Target: a volume per atom of 31.079 Å³ for SrCaSn (Pnma), within 0.200 Å³. The share of Sn replaced by Ge is varied, and each run is calculated with PET-OMat-S in UPET. Calculations are available only at 0, 25, 50, 75 and 100 %.

A first run at 0 % gives 35.337 Å³. With the value of the first run too high at the extreme setting, the search can proceed in one direction only. It continues with 50 %, giving 33.200 Å³. Fitting a straight line to the last two runs puts the target near 100 %. At 100 %, the nearest available setting, the result is 30.996 Å³. This lies within the tolerance, and the search is complete.